The task was to identify which of 13 crystals that contain aluminium has a transverse speed of sound of 3.6 km/s within 0.1 km/s. The transverse speed of sound was computed successively for individual candidates with PET-MAD-S 1.6 in UPET. For each candidate, the volume per atom is already available from earlier calculations and is given in the table below.

| candidate | volume per atom (Å³) |
|---|---|
| CaAl2 (P6/mmm) | 22.460 |
| Al4SbAsP2 (R3m) | 23.180 |
| Al4GaInN6 (Cm) | 11.382 |
| ZrHfAl4 (F-43m) | 17.169 |
| AlIr2W (P4/mmm) | 14.243 |
| Al3P2N (P3m1) | 16.887 |
| YScAl4N6 (Pm) | 10.498 |
| GaAlN2 (P3m1) | 10.904 |
| Al3Ga2InP6 (Cm) | 21.218 |
| YAl4GaN6 (Cm) | 11.715 |
| ScAl3In4N8 (Cm) | 13.305 |
| Al2In2BiAs3 (Pm) | 27.765 |
| ScAlCu2SeS3 (P1) | 20.291 |

The choice of candidates was guided by earlier results for crystals that contain aluminium, in which a larger volume per atom mostly goes with a lower transverse speed of sound. The calculation for Al2In2BiAs3, taken first, gives 2.3 km/s. As the result falls short of the target, we turned to a crystal with a smaller volume per atom, namely Al3Ga2InP6 (21.218 Å³), which yields 3.6 km/s. The result lies within the tolerance, and this crystal is therefore the one sought.